Calculations with Stillinger-Weber in LAMMPS were used to establish at which biaxial strain in the (001) plane the volume per atom of ZnTe (zinc blende) comes to 28.061 Å³, with a tolerance of 0.030 Å³. No settings other than -1.5, -1, -0.5 and 0 % are accessible in the calculations.

At −1.5 %, the first calculation yielded 28.005 Å³. It is known that stretching a crystal usually gives it more volume. Because the current value is too low, −1 % was chosen next, and it yielded 28.132 Å³. It was found that 28.061 Å³ falls between the results for −1.5 % and −1 %, which are neighbouring settings, while neither result is within the tolerance. The search was therefore ended without a match. −1.5 % is the closest, at 28.005 Å³. A linear estimate places the target at about −1.28 %.